We searched 11 crystals that contain tantalum for a Debye temperature of 508.4 K (tolerance 8.0 K), calculating one candidate after another with PET-MAD-S 1.6 in UPET 0.3.1. The candidates with their known mean atomic mass:

\begin{tabular}{lrr}
\hline
candidate & structure & mean atomic mass (u) \\
\hline
SrTaNO2 & C2/m & 62.91 \\
Ta2GeC & R-3m & 111.64 \\
Hf4Ta2NbC7 & C2/m & 89.49 \\
TaNb2C3 & P-3m1 & 67.13 \\
LiTaO3 & R3c & 47.18 \\
TaWMoN3 & R3 & 83.79 \\
Hf3TaSiGe & Aem2 & 136.19 \\
TaMo2 & P-3m1 & 124.28 \\
TaW3 & Ama2 & 183.12 \\
TaMo3C4 & Pm-3m & 64.61 \\
TaVIn2O8 & Amm2 & 49.13 \\
\hline
\end{tabular}

Earlier results for crystals that contain tantalum suggest that the Debye temperature is mostly lower where the mean atomic mass is higher, and the search uses this as a guide. The first candidate is Hf3TaSiGe, with a Debye temperature of 339.9 K. Too low. A lower mean atomic mass should help, so SrTaNO2 (62.91 u) comes next, giving 508.1 K. This is the crystal sought, so the search ends here.